SCAN calculations in VASP locate the biaxial strain in the (010) plane that gives Al3In5N8 (C2/m) a band gap of 1.549 eV, within 0.008 eV. The structures are relaxed with r2SCAN first and then used as they are. The available runs cover -0.5, 0, +0.5 and +1 % and no settings in between.

The search begins at +1 %, which gives 1.437 eV. The search opens at the extreme end of the range, and the result there is too low. That leaves settings on one side only. We run +0.5 % next and obtain 1.495 eV. The straight line through the two latest runs hits the target at about +0.03 %. We take 0 %, the nearest setting, and obtain 1.551 eV. This is close enough to 1.549 eV to meet the tolerance, so no further runs follow.